Selecting from platinum-doped crystals by change in volume per atom

Which of the 14 platinum-doped crystals reaches a change in volume per atom of 4.623 %, within 0.100 %, follows from calculations with PBE in VASP, run for one candidate at a time.

Earlier calculations give the distance to the site's neighbours of each candidate, as the following table lists.

| candidate | crystal structure | defect | mean distance to neighbours (Å) |
|---|---|---|---|
| CoSi | P2_13 | Pt-doped, cell of 32 atoms | 2.62 |
| SrCo2As2 | I4/mmm | Pt-doped, cell of 25 atoms | 2.50 |
| TiAl4Cu | I-4m2 | Pt-doped, cell of 24 atoms | 2.79 |
| FePd | R-3m | Pt-doped, cell of 32 atoms | 2.74 |
| Ag | fcc | Pt-doped, cell of 27 atoms | 2.91 |
| NaMnO2 | C2/m | Pt-doped, cell of 32 atoms | 2.04 |
| PdPb2 | I4/mcm | Pt-doped, cell of 24 atoms | 3.00 |
| MgCu2 | cubic Laves | Pt-doped, cell of 24 atoms | 2.59 |
| Ti2Al3Ru3 | P-4m2 | Pt-doped, cell of 32 atoms | 2.81 |
| NiRuSi4 | Cmmm | Pt-doped, +3% biaxial strain in the (110) plane, cell of 24 atoms | 2.53 |
| Al4CuRh | I422 | Pt-doped, cell of 24 atoms | 2.61 |
| NaCoO2 | P6_3/mmc | Pt-doped, cell of 32 atoms | 2.04 |
| NiRu | R-3m | Pt-doped, cell of 32 atoms | 2.65 |
| CoNiSi4 | P4/mmm | Pt-doped, cell of 24 atoms | 2.46 |

For platinum-doped crystals, earlier results link a larger distance to the site's neighbours to a smaller change in volume per atom in most cases. The choice of the next candidate follows this trend.

Pt-doped CoSi comes first and gives 2.109 %. Since the value lies below the target, the search picks Pt-doped NaMnO2, whose distance to the site's neighbours of 2.04 Å is smaller. It gives 4.632 %. The search ends here, after two runs, with this crystal as the answer.